### Finding the pressure at which CdTe (zinc blende) reaches a chosen band gap

Using FLEUR MaX-R8.1 with PBEsol, several runs were made to find the pressure at which CdTe (zinc blende) has a band gap of 0.82 eV, allowing a difference of 0.01 eV. For the relaxation of the crystal structures, r2SCAN was used, a different method from the one behind these values. Calculations can only be carried out at the following settings: 0, 1.5, 3 and 4.5 GPa.

The value at 0 GPa, the first setting tried, is 0.55 eV. Since the first result was too low and it came from the setting at the very end of the range, the search had to move in the only direction left. This led to 3 GPa, which gave 0.74 eV. The last two results suggest, using a straight line, that the target lies at about 4.3 GPa. The run at 4.5 GPa, the nearest available setting, gives 0.82 eV. With this value inside the tolerance, the search is finished.